This section seeks, among 9 crystals of space group C2/m that contain platinum, a crystal whose maximum atomic spin moment equals 3.051 μB to within 0.090 μB, with each candidate calculated in turn using PBE as implemented in Quantum ESPRESSO 7.5.

For each of the candidates, the density of states near the Fermi level is known from previous calculations, as summarised in the table that follows.

\begin{tabular}{lr}
\hline
candidate & DOS within 0.2 eV of the Fermi level (states/eV per atom) \\
\hline
Fe2Ni3Pt3 & 1.05 \\
Ni3Pt2 & 1.49 \\
Ni3Pt & 1.64 \\
Fe2Pt & 0.81 \\
Fe4Ni3Pt & 0.64 \\
MnFeNi4Pt2 & 0.70 \\
Ni2Pt & 1.58 \\
Fe4Co2NiPt & 0.86 \\
Fe3Ni5Pt2 & 1.12 \\
\hline
\end{tabular}

Previous results for crystals of space group C2/m that contain platinum suggest an opposing trend: where the density of states near the Fermi level is higher, the maximum atomic spin moment is mostly smaller, and the search draws on this.

The first crystal calculated is Ni3Pt2, which gives 0.804 μB. This falls short of the target, and the search therefore turns to a crystal with a lower density of states near the Fermi level, namely MnFeNi4Pt2 (0.70 states/eV per atom). Its result is 3.408 μB. Drawing a straight line through the two most recent results places the target near a density of states near the Fermi level of 0.81 states/eV per atom, so Fe2Pt, the closest of those left at 0.81 states/eV per atom, is calculated next and yields 2.828 μB. After three runs, the search ends without a match. Taken together with the rule that guided the selection, the results so far place the wanted crystal at a density of states near the Fermi level between 0.70 states/eV per atom and 0.81 states/eV per atom, yet none of the candidates still untried falls within that interval. The closest result obtained was that of Fe2Pt, at 2.828 μB.